## Locating the biaxial strain in the (001) plane at which ZrHfN2 (P4/mmm) reaches a target volume per atom

The target is a volume per atom of 11.91 Å³ for ZrHfN2 (P4/mmm), with a tolerance of 0.02 Å³. We vary the biaxial strain in the (001) plane and calculate each setting with PW91 in Quantum ESPRESSO. Keep in mind that calculations can be run only at -0.8, 0, +0.8 and +1.6 %, so the answer has to be one of these settings.

Our starting point is +0.8 %, which gives 12.06 Å³.

The result so far is too high, and stretching a crystal usually gives it more volume. On that basis the search continues with -0.8 %, which returns 11.77 Å³.

From the last two runs, a linear estimate gives about -0.03 %. At 0 %, the nearest available setting, the result is 11.92 Å³.

This meets the target of 11.91 Å³ within the tolerance, so no further runs are needed.